From a set of 13 films that contain sodium, a crystal with an ionisation energy of 5.255 eV, allowing a deviation of 0.200 eV, is to be found. Each candidate is calculated individually in VASP 6.6.1 at the r2SCAN level.

Values of band gap from earlier calculations are given for each candidate in the following table.

| candidate | crystal structure | film | band gap (eV) |
|---|---|---|---|
| NaSbO3(100) | Pnma | 5.5 Å | 1.81 |
| NaBF4(100) | Cmcm | 6.8 Å | 8.98 |
| NaBiF6(001) | Fm-3m | 13.0 Å | 3.64 |
| KNa2AsO4(100) | I-42m | 14.3 Å | 3.90 |
| NaSbO2(001) | C2/c | 8.7 Å | 2.21 |
| NaCrSe2(11-20) | R-3m | 7.3 Å | 0.37 |
| NaHS(100) | P2_1/m | 11.3 Å | 3.66 |
| NaNiO2(100) | C2/m | 10.0 Å | 0.25 |
| Na2HfZnO4(010) | C2/m | 6.3 Å | 2.83 |
| Na2LiRh3O6(010) | C2/m | 14.1 Å | 0.17 |
| NaBrO3(001) | P2_13 | 6.7 Å | 5.00 |
| NaYS2(11-20) | R-3m | 3.9 Å | 3.59 |
| NaH(110) | rock salt | 6.8 Å | 3.46 |

For films that contain sodium, it is known from earlier results that a larger band gap is mostly accompanied by a higher ionisation energy. This trend is used to select the next candidate.

The calculation of NaSbO2(001) is carried out first and gives 4.779 eV. This result is below the target, so a crystal with a larger band gap is taken next: Na2HfZnO4(010), whose band gap is 2.83 eV. It gives 5.135 eV. The search ends here, since this crystal reaches the target of 5.255 eV within the tolerance after two runs.